Matching a wanted ionisation energy among films with (110) faces

Which of 13 films with (110) faces has an ionisation energy of 6.8 eV, within 0.1 eV? We calculate the ionisation energy for one candidate at a time, with PBEsol in VASP. Earlier calculations give the band gap of each candidate. The table lists them.

\begin{tabular}{lrrr}
\hline
candidate & crystal structure & film & band gap (eV) \\
\hline
In5Bi2Sb3(110) & – & 12 Å, Bi at the surface & 0.46 \\
Sc4AlN5(110) & C2/m & 8.8 Å & 0.67 \\
Y2Sc3N5(110) & I4/mmm & 4.7 Å & 0.37 \\
SnPbTe2(110) & – & 10 Å, Sn at the surface & 0.24 \\
SnSe(110) & – & 8 Å, Se at the surface & 0.61 \\
YbH2(110) & Pnma & 7.4 Å & 2.66 \\
CsCl(110) & CsCl type & 17.3 Å & 4.51 \\
Mg2Sn(110) & antifluorite & 4.8 Å & 0.54 \\
AgBr(110) & – & 14 Å, Ag at the surface & 0.58 \\
MgSiAs2(110) & I-42d & 6.3 Å & 0.38 \\
BaZnF4(110) & Cmc2\_1 & 4.0 Å & 4.90 \\
GaCuSe2(110) & I-42d & 9.8 Å & 1.06 \\
MgGeAs2(110) & I-42d & 6.3 Å & 0.40 \\
\hline
\end{tabular}

Earlier results give a useful hint, at least for films with (110) faces. The band gaps and ionisation energies mostly move together. So a candidate with a larger band gap likely has a higher ionisation energy.

The first candidate is GaCuSe2(110). Its ionisation energy comes out at 5.2 eV. That falls short. Next is YbH2(110), whose band gap is larger at 2.66 eV. The calculation yields 4.6 eV. YbH2(110) breaks the rule of thumb. Its result is further from the target. Other things besides the band gap matter. The search continues. To bring the value up, we need a larger band gap. BaZnF4(110) has 4.90 eV and gives 6.8 eV. This is the crystal the search was looking for.